The search covers 12 sheets that contain sulfur for an electron affinity of 5.202 eV ± 0.060 eV. Each candidate is calculated separately with r2SCAN+D3(BJ) in GPAW. The table lists the mean nearest-neighbour distance of every candidate, taken from earlier calculations.

| candidate | form | mean nearest-neighbour distance (Å) |
|---|---|---|
| GeS2 | 3 layers | 2.24 |
| Hf3SeS5 | 2 layers | 2.55 |
| Hf3Te2Se2S2 | single layer | 2.64 |
| Sn2Se3S | single layer | 2.64 |
| As2S3 | single layer | 2.27 |
| Al2SeS | turned 180°, Se over S | 2.38 |
| PtSnS4 | single layer | 2.42 |
| Hf2Se3S | 2 layers | 2.60 |
| ZrSn2S6 | 2 layers | 2.56 |
| SnS2 | 2 layers | 2.57 |
| SrBiS2F | single layer | 2.55 |
| ZnPS3 | single layer | 2.14 |

Among sheets that contain sulfur, a larger mean nearest-neighbour distance has mostly gone with a larger electron affinity in earlier results. The search uses this to choose candidates.

1. Starting with Hf3SeS5, the calculated electron affinity is 5.093 eV.
2. The value is too low. SnS2, whose mean nearest-neighbour distance is larger at 2.57 Å, gives 5.150 eV.

This is close enough to 5.202 eV. The crystal sought has been found after two runs.